For SnTeO3 (R3c), the question is which pressure brings the width of the top valence band to 0.51 eV, within 0.01 eV. Runs with PBEsol in the unnamed code settle it. We are restricted to the settings -2, -1, 0, 0.3, 0.7, 1.5, 3, 5, 7.5 and 10 GPa, since these are the only ones for which calculations can be run.

The search starts at 0 GPa, where the calculation gives 0.53 eV. Too high, then. To learn which way the value moves, a second run is made at −2 GPa, yielding 0.43 eV. Between the results at −2 GPa and 0 GPa lies the target, so we calculate next at −1 GPa, which lies between them, and find 0.50 eV. This lies within the tolerance of the target, so the search ends after three runs.